# Protocol: setting the mean nearest-neighbour distance of SrNi2Ge2 (I4/mmm) through the pressure

The aim of this experiment is to find the pressure at which SrNi2Ge2 (I4/mmm) has a mean nearest-neighbour distance of 2.5237 Å, with a tolerance of 0.0030 Å. The runs use SevenNet-0 in SevenNet 0.13.0. We can perform runs at 0, 3, 6 and 9 GPa, but at no other settings.

A first calculation at 0 GPa returns 2.5651 Å.

The present result is too high, and pressure usually brings the atoms closer together. This points to 3 GPa as the next setting. There the value comes out at 2.5440 Å.

A linear estimate from the last two points puts the target near 5.9 GPa, so the run is made at 6 GPa, the closest setting available, and gives 2.5247 Å.

The deviation from the target is now within the tolerance. The search therefore ends after three runs.